For Ba3Al2Si2 (Immm), we searched for the biaxial strain in the (010) plane at which the volume per atom equals 30.6 Å³ to within 0.1 Å³, using PBEsol as implemented in VASP. Only the settings 0, +1, +2 and +3 % are accessible in these calculations.

The search begins at 0 %, with a result of 30.2 Å³.

Our value is too low. We know that stretching a crystal usually gives it more volume, so the next setting to try is +2 %, and it yields 31.1 Å³.

A straight line through the last two runs reaches the target at about +0.9 %. The nearest available setting is +1 %, which gives 30.6 Å³.

With this, the target of 30.6 Å³ is met within the tolerance, and the search is finished after three runs.